### Matching a required volume per atom within a set of crystals of space group Imm2

Which of 8 crystals of space group Imm2 has a volume per atom of 32.1 Å³, within 0.5 Å³? Candidates were calculated one at a time using SCAN+rVV10 in VASP 6.6.1.

The table below gives the known mean atomic mass for every candidate.

| candidate | mean atomic mass (u) |
|---|---|
| Cd2HgSeS2 | 94.75 |
| Al2GaN3 | 27.62 |
| ZnCd2SeS2 | 72.22 |
| Al2GaAs3 | 58.08 |
| ZnCd2Te3 | 112.17 |
| Cd2HgTe3 | 134.70 |
| Al2GaP3 | 36.10 |
| Al2GaSb3 | 81.49 |

Among crystals of space group Imm2, earlier data showed mean atomic mass and volume per atom mostly rising together: a higher mean atomic mass usually meant a larger volume per atom. Candidates were picked accordingly.

The first candidate was Al2GaSb3, with a volume per atom of 29.0 Å³. Since the value fell short of the target, Cd2HgSeS2 was chosen for its higher mean atomic mass of 94.75 u. The result was 26.2 Å³. Cd2HgSeS2 did not follow the rule of thumb: its result moved away from the target. The mean atomic mass alone was therefore not decisive, and further candidates were calculated. With the result too low, the search moved to a higher mean atomic mass: Cd2HgTe3 (134.70 u), which gave 34.2 Å³. A straight-line estimate through the two latest results pointed to a mean atomic mass near 124.21 u. Among the candidates left, ZnCd2Te3 (112.17 u) was closest. Its result was 32.1 Å³. This crystal satisfied the criterion, and the search was closed.